**Finding the pressure that gives CuSe (P6_3/mmc) a chosen lattice parameter c**

The question is which pressure brings the lattice parameter c of CuSe (P6_3/mmc) to 16.9395 Å, within 0.0300 Å. Runs with PBEsol in VASP are used to find it. The available runs cover the settings 0, 3, 6 and 9 GPa. No other setting can be run.

Starting at 9 GPa, the calculation returns 16.5072 Å.

The last result was too low. The correction follows from the fact that pressure usually shortens the lattice parameters. The next run was made at 3 GPa. This gave 16.9270 Å. With this result, the target of 16.9395 Å is met within the tolerance. The search is complete.